The band gap of Cs2O (R-3m) depends on the thickness of a film with (11-20) faces. Using PBE in CP2K, we search for the setting that brings it to 0.53 eV, within 0.01 eV. Each run must use one of the following settings: 4.2, 6.4, 8.5 and 10.6 Å.

Starting at 6.4 Å, the value comes out as 0.62 eV.

Too high so far. To find out which way the value moves, we try 10.6 Å and obtain 0.53 eV.

This result lies within the tolerance of the target, and the search ends here.